The task was to find the biaxial strain in the (11-20) plane that brought the strain normal to the plane of BaSi2 (CdI2 type) to 0.955 %, within 0.090 %. Each run was a PBEsol calculation done in VASP 6.6.1. We restricted ourselves to -1.5, -0.75, +0.75 and +1.5 %, because no calculations could be carried out at any other setting.

At +0.75 %, the first calculation gave −0.397 %.
We were too low at this stage. Since a crystal that is stretched in a plane usually gets thinner across it, we moved to −1.5 %, on the side that should correct this. That run gave 0.956 %.
Since this was close enough to the target of 0.955 %, no further runs were needed.
For reference, interpolation between the runs suggested that exactly 0.955 % lay at about −1.498 %.